The aim is to identify the biaxial strain in the (0001) plane for which BN (P6_3/mmc) exhibits a volume per atom of 8.76 Å³ within 0.04 Å³. The calculations employ rVV10 as implemented in Quantum ESPRESSO. The set of settings at which runs were possible comprises -2, -1, 0, +1 and +2 % and no others.

At 0 %, the first result is 9.15 Å³. The value obtained so far is too high. Since stretching a crystal usually gives it more volume, the next run used −1 %, which gave 8.95 Å³. A straight line through the last two runs reaches the target at approximately −1.9 %. The nearest available setting, −2 %, gives 8.76 Å³. With this result inside the tolerance, the search is complete after three runs in total.